We want the share of Te replaced by S at which Ba2GeTe2Se2 (P2_1/m) has a density of 4.867 g/cm³, to within 0.040 g/cm³. The runs use PBEsol in SIESTA 5.4.2. The available settings are 0, 25, 50, 75 and 100 %. There are no runs at any other setting.

The first calculation, at 100 %, yields 4.744 g/cm³. Too low at an extreme setting means the search can only move one way. The next run uses 50 % and returns 5.042 g/cm³. On a straight line through the last two results, the target sits at about 79 %. At 75 %, the nearest setting, we get 4.894 g/cm³. This lies within the tolerance of the target, and the search is done.